# Finding the pressure that gives ZnPb2TeS2 (I4mm) a chosen density

This search looks for the pressure at which the density of ZnPb2TeS2 (I4mm) equals 6.653 g/cm³, to within 0.040 g/cm³. All runs are done with PBE in VASP. Only 0, 1.5, 3, 4.5 and 6 GPa are possible as settings for the runs.

The search starts at 0 GPa. The result is 6.388 g/cm³. The current result is too low, and pressure raises the density. The search therefore continues with 1.5 GPa, which gives 6.628 g/cm³. This result is close enough to the target, so no further run is needed.